Mean nearest-neighbour distance of Ti2N (I4_1/amd) as a function of biaxial strain in the (001) plane

This run series determines the biaxial strain in the (001) plane at which the mean nearest-neighbour distance of Ti2N (I4_1/amd) reaches 2.0379 Å, within 0.0010 Å. Each run is a PBEsol calculation in the unnamed code. The available settings are limited to -1, 0, +1 and +2 %.

The first run is at 0 %. It gives 2.0295 Å. The target is higher than this result. A second point is needed to find the direction. At +1 %, the value is 2.0222 Å.

A linear estimate from the last two runs puts the target near -1.2 %. The closest setting that can be used is -1 %. It gives 2.0372 Å. This value lies within the tolerance. The search is complete after three runs.